We look for the pressure at which the lattice parameter c of AlBP2 (P-4m2) reaches 5.172 Å, within 0.008 Å, using r2SCAN in GPAW. The available settings are 0, 5, 10, 15 and 20 GPa, and runs are limited to these.

At 0 GPa, the first result is 5.219 Å.

So far the result is too high. Given that pressure usually shortens the lattice parameters, 10 GPa is the natural next step, and it gives 5.123 Å.

The linear estimate from the last two runs is about 4.9 GPa. At 5 GPa, the nearest setting available, the result is 5.167 Å.

That is close enough to the target of 5.172 Å, and the search stops here.